For GaN (wurtzite), the band gap should come to 1.568 eV, within 0.010 eV, and the task is to find the shear strain between [0001] and [11-20] that does this. Calculations are made with RPBE in SIESTA 5.4.2. For reference, the settings that can be run are 0, +1.8, +3.6 and +5.4 %. Values in between cannot be computed directly.

The first run, at 0 %, gives 1.636 eV. The value from the first run, taken at an end of the range, was too high. The settings left to try all lie on the same side of it. Of these, +3.6 % is next, with a result of 1.539 eV. The straight line through the two latest points crosses the target at roughly +2.5 %. At +1.8 %, the nearest setting, the value is 1.595 eV. The available settings do not allow a result within the tolerance of the target. The two neighbours +1.8 % and +3.6 % bracket the target of 1.568 eV, but both miss it. The better of them is +1.8 %, with 1.595 eV. Drawing a straight line between their results, the target is reached at about +2.7 %.